Target: a density of 8.512 g/cm³, give or take 0.200 g/cm³. Candidates: 14 crystals that contain germanium. Method: r2SCAN in VASP 6.6.1, one crystal per run.

The mean atomic mass is known for all candidates. Here it is:

```
candidate            mean atomic mass (u)
WSiGe (Ibam)                        94.85
Ag2GePbO4 (Ama2)                    69.95
TiGe2 (Fddd)                        64.38
HfGeO4 (I4_1/a)                     52.52
Zr3CoPd2Ge3 (Amm2)                  84.81
GeSnSe2 (P4/mmm)                    87.32
RuGe3O8 (Immm)                      37.25
TaVMo8Si3Ge3 (C2)                   81.35
Mg2Hg2Ge3PbAs8 (C2)                 92.14
Sc4HfSi2GeO14 (Cm)                  32.32
SiGe7Sn4 (P3m1)                     84.28
Ru3Ge2 (P-6m2)                      89.69
SiGePbO6 (P2)                       44.88
LuNi2Ge2 (I4/mmm)                   87.52
```

For crystals that contain germanium, earlier results point one way: a higher mean atomic mass mostly comes with a higher density. The choice of candidate follows this.

Starting with LuNi2Ge2, we get a density of 9.414 g/cm³. Since that is too high, we pick a crystal with a lower mean atomic mass, namely TaVMo8Si3Ge3 at 81.35 u. It gives 9.233 g/cm³. Linear estimate from the last two results: a mean atomic mass of about 56.77 u. The closest remaining candidate is HfGeO4 (52.52 u). Result: 8.503 g/cm³. That fits, so the search stops with this crystal after three runs.